Finding the right pressure for a target band gap of CsLiPb2Cl6 (P4/mmm)

We want to find the pressure at which CsLiPb2Cl6 (P4/mmm) has a band gap of 2.64 eV, to within 0.02 eV. The calculations use HSE06@PBE in GPAW. Before these calculations, the crystal structures were relaxed with a different method, PBE. In this set of calculations, runs are possible at 0, 1.5, 3, 4.5 and 6 GPa and nowhere in between.

At 6 GPa, the first result is 2.50 eV. We started at the edge of the range and landed too low. From here the search can only go one way, so we try 3 GPa. This gives 2.79 eV. Going by a straight line through the two latest runs, the target sits at about 4.6 GPa. We run at 4.5 GPa and obtain 2.64 eV. This is within the tolerance, and no further runs are needed.